To find a crystal among 11 crystals of space group Fm-3m whose formation energy equals -0.774 eV/atom within 0.100 eV/atom, we calculated the formation energy candidate by candidate using r2SCAN in VASP. The table below lists the mean nearest-neighbour distance of each candidate, as known from earlier calculations.

\begin{tabular}{lr}
\hline
candidate & mean nearest-neighbour distance (Å) \\
\hline
Ag2SnBr6 & 2.8165 \\
Cs2SnF6 & 2.2631 \\
K2WSnO6 & 2.1188 \\
FeCu7 & 2.5448 \\
Sr2LaZrO6 & 2.2885 \\
Rb3SbBr6 & 3.1195 \\
FeRu7 & 2.6692 \\
HfNbIr6 & 2.7733 \\
KScTi2O6 & 2.0829 \\
LuYF6 & 2.1439 \\
Ba2AlOsO6 & 2.1318 \\
\hline
\end{tabular}

Earlier results for crystals of space group Fm-3m show that those with a larger mean nearest-neighbour distance mostly also have a higher formation energy, and this trend guided the choice among the candidates.

We began with Sr2LaZrO6, for which the calculation yields -3.083 eV/atom. This is below the target, so we turned to a crystal with a larger mean nearest-neighbour distance, namely Ag2SnBr6 (2.8165 Å), which gives -0.478 eV/atom. Going by a linear estimate through the last two results, the target lies at a mean nearest-neighbour distance near 2.7565 Å. Among the remaining crystals, HfNbIr6 is closest with 2.7733 Å, and it gives -0.800 eV/atom. This crystal is therefore the one sought, and the search ended after three runs.